We seek the share of In replaced by Al for which the band gap of GaIn3N4 (Pm) equals 3.9 eV within 0.2 eV. The calculations are done with r2SCAN using VASP. All calculations start from structures that PBE had already relaxed. Only the settings 0, 33.3, 66.7 and 100 % were available for the runs.

A first calculation at 66.7 % returns 2.2 eV. This undershoots the target. To learn which way to move, we try 100 %. The result is 3.9 eV. This is close enough to the target value of 3.9 eV. The search therefore ends.